Search among 12 crystals that contain germanium for a mean nearest-neighbour distance of 2.177 Å, within 0.030 Å. Each candidate is calculated separately with AM05, using VASP.

The following table lists the mean atomic mass of the candidates, which is known beforehand.

```
candidate   structure  mean atomic mass (u)
MnFeAgGe        F-43m                  72.8
ZnCu2GeTe4        I-4                  96.9
Ge4Te2SeS          Pm                  82.1
PdPt3Si3Ge         Pm                 106.1
Ti2VGe6          C222                  64.7
SiGeN2O            Cm                  28.9
SiGe             R-3m                  50.4
SiGe             Pmma                  50.4
Ge3C            P-4m2                  57.5
LuPdGe         P6_3mc                 118.0
GeSnO4          I-4m2                  42.6
Si3GeC4            Cm                  25.6
```

For crystals that contain germanium, earlier results indicate that the mean nearest-neighbour distance is mostly larger where the mean atomic mass is higher. The choice of candidates follows this trend.

For PdPt3Si3Ge, the first candidate, the calculated mean nearest-neighbour distance is 2.430 Å. To lower the result, Ge4Te2SeS is taken next, with a lower mean atomic mass of 82.1 u. It gives 2.660 Å. Contrary to the rule of thumb, Ge4Te2SeS lies further from the target. Hence the mean atomic mass does not decide alone, and the search goes on. To lower the result, GeSnO4 is taken next, with a lower mean atomic mass of 42.6 u. It gives 1.936 Å. A straight line through the last two results puts the target at a mean atomic mass of about 55.7 u. Of the remaining candidates, Ge3C comes nearest (57.5 u). It gives 2.171 Å. The result is within the tolerance, so this is the crystal that was looked for.